For Al2In2BN5 (R3m), a band gap of 0.439 eV is targeted, with a tolerance of 0.005 eV. The pressure is varied, and each setting is calculated with PBE in CP2K 2026.2. The available runs cover the settings 0, 3, 6 and 12 GPa. No other setting can be run.

A first calculation is made at 6 GPa. It yields 0.455 eV. This value is too high. A single run does not show which way to go, so a second run is made at 12 GPa. It gives 0.496 eV.

A straight line through the last two runs reaches the target at about 3.7 GPa. The nearest available setting is 3 GPa, which gives 0.428 eV. The settings 3 GPa and 6 GPa are adjacent in the available range. The target, 0.439 eV, falls between their results. Neither result is within the tolerance, so no setting meets the target. The nearest result comes from 3 GPa and is 0.428 eV. Linear interpolation between the two places the target at about 4.2 GPa.